Using PBEsol in Quantum ESPRESSO 7.5, we search for the biaxial strain in the (001) plane at which the volume per atom of HfSiC2 (P-4m2) equals 12.82 Å³ within 0.01 Å³. At present, runs can be done only at -0.75, 0, +0.75 and +1.5 %.

The first result, at 0 %, is 12.93 Å³. It is known that stretching a crystal usually gives it more volume. With the value too high, the next setting is −0.75 %, and it gives 12.82 Å³. This is within tolerance of the target, so the search ends.